The target is a mean nearest-neighbour distance of 2.855 Å ± 0.020 Å. Among 10 crystals of space group I4/mmm, candidates are calculated one by one using PET-OMat-S (UPET).

Prior values of mean atomic mass for every candidate are given in the table below.

| candidate | mean atomic mass (u) |
|---|---|
| CdPb3Te4 | 156 |
| HfCo2Si2 | 71 |
| CuAu2 | 152 |
| FeCo2Pd | 70 |
| LaCo2Si2 | 63 |
| Ti2Ag | 68 |
| TiAl2W | 71 |
| AlFe2Mo | 59 |
| TiAgGe | 76 |
| InCuAg2 | 99 |

Candidates are ordered using a trend found earlier for crystals of space group I4/mmm, in which a higher mean atomic mass mostly goes with a larger mean nearest-neighbour distance. The first calculation, for CdPb3Te4, yields 3.181 Å. This is above the target, so the next candidate has a lower mean atomic mass: InCuAg2, with a mean atomic mass of 99 u. It gives 2.857 Å. This is the crystal that was sought, and the search ends.